The aim is to identify, among 11 crystals of space group P4mm, one whose density equals 7.89 g/cm³ within 0.30 g/cm³. Each candidate is calculated separately in VASP 6.6.1 using PBEsol. The table below gives the known mean atomic mass for every candidate.

```
candidate     mean atomic mass (u)
ScCoO3                       30.38
ZrTiPb2O6                    64.95
Fe2CoPt                      91.43
Mg2ZnCdO4                    36.30
Ba2Pd4Sb2PN                  98.88
BaNbNO2                      55.25
LiZnAl                       33.10
Al3NiCuIr                    65.90
Mn2Fe3Ni3Pd2                 66.63
Fe2Co3Pt3                   109.22
Na2Zn2SbAs                   62.24
```

Earlier results for crystals of space group P4mm show that those with a higher mean atomic mass mostly have a higher density. This trend guides the choice of the next candidate.

The search begins with ScCoO3, for which the calculated density is 4.65 g/cm³.

This lies below the target. With its higher mean atomic mass of 62.24 u, Na2Zn2SbAs is calculated next and gives 4.72 g/cm³.

Too low. The search turns to Fe2CoPt, whose mean atomic mass of 91.43 u is higher, and finds 12.48 g/cm³.

From the last two results, a linear estimate suggests a mean atomic mass of about 74.16 u. The nearest candidate still available is Mn2Fe3Ni3Pd2, with a mean atomic mass of 66.63 u. It returns 9.10 g/cm³.

With the value too high, ZrTiPb2O6 is chosen next for its lower mean atomic mass of 64.95 u. The calculation returns 7.97 g/cm³.

With this result inside the tolerance, the crystal sought has been found after five runs.